## Exercise: the net spin moment per atom of VMnB (Fmmm) as a function of the share of V replaced by Ti

Using VASP and PBEsol, we search for the share of V replaced by Ti at which VMnB (Fmmm) reaches a net spin moment per atom of 0.095 μB within 0.004 μB. Calculations are available only at the following settings: 0, 25, 50 and 75 %.

The first run, at 0 %, gives 0.135 μB.

Here the first result is too high, and it came from an extreme setting. That leaves settings on one side only. Taking 25 % next, we obtain 0.107 μB.

Still short of the target, so we continue to 75 %, which gives 0.046 μB.

The results at 25 % and 75 % bracket the target. At 50 %, in between, we obtain 0.097 μB.

That value lies close enough to the target of 0.095 μB, and the search stops after four runs.

Between the runs, an interpolation puts exactly 0.095 μB at roughly 51.0 %.